For Ge7Sn (Cm), we look for the biaxial strain in the (001) plane that brings the density to 4.993 g/cm³, within 0.010 g/cm³. Each setting is calculated with PBE, using CP2K. Only the following settings can be run: -2, -1, 0 and +1 %.

Run 1 is at 0 %. It gives 5.062 g/cm³. Current value: too high. Because stretching a crystal usually lowers its density, the search moves toward +1 %. Result: 4.992 g/cm³. With this, the target 4.993 g/cm³ is met within the tolerance. The search is complete.